This search goes through 13 crystals that contain phosphorus to find one with a band gap of 1.72 eV, within 0.07 eV. The band gap is calculated with MS2 in GPAW, one candidate at a time. These calculations start from structures that had already been relaxed with PBEsol. To guide the choice, the table below gives the known mean atomic mass for every candidate.

```
candidate      structure  mean atomic mass (u)
AlGa7Sb2P6            Pm                    59
In3SbP2            I-4m2                    88
GaInSbP             P3m1                    84
LiMgP       half-Heusler                    21
LaMoP3              Ama2                    66
Ga2PN                R3m                    46
Ga3As2P             P3m1                    65
In3SbAsP            P3m1                    95
GaIn2SbP2           P3m1                    81
AlGaSbP              R3m                    62
GaIn2P3             P3m1                    65
Na3P            P6_3/mmc                    25
Ga2In2As3P            Pm                    78
```

Here a trend helps: among crystals that contain phosphorus, a higher mean atomic mass mostly goes with a smaller band gap, according to earlier results. This guides which candidate to try next.

1. First on the list is LaMoP3, which gives a band gap of 0.00 eV.
2. That falls short, so the next candidate is LiMgP, with a lower mean atomic mass of 21 u. Its result is 1.90 eV.
3. From the last two results, a linear estimate points to a mean atomic mass of roughly 25 u. We try Na3P, whose mean atomic mass of 25 u is nearest, and obtain 0.88 eV.

After three runs, it is time to take stock. The rule behind the search, together with the results we have, places the wanted mean atomic mass between 21 u and 25 u. No candidate that is still untried lies in that range. Of everything computed, LiMgP came nearest, at 1.90 eV.